Candidates: 11 crystals of space group Cm. Target band gap: 5.624 eV, within 0.100 eV. Method: GLLB-SC in GPAW, one candidate at a time. The structures were relaxed beforehand with r2SCAN.

Each candidate's mean atomic mass is listed below. No calculation is needed for it.

```
candidate   mean atomic mass (u)
BeCd5SeS5                  67.53
Al2GaInSe6                 71.23
Pb6Te3SeS2                147.42
HgPb3Se2S2                130.53
Ta3NbN4O4                  62.98
Zn2CdHgTe4                119.27
Al3B5N8                    15.44
MgSiGeSnN4                 37.47
Cd5PbSe4S2                 95.77
Cd6SeS5                    76.14
Al2GaInN4                  36.82
```

Among crystals of space group Cm, a higher mean atomic mass mostly goes with a smaller band gap. Earlier results show this. The choice of candidate follows it. The opening candidate, BeCd5SeS5, yields 2.426 eV. The result is too low. Next is Al3B5N8, with a lower mean atomic mass (15.44 u). It gives 5.576 eV. This is the crystal sought. The search ends.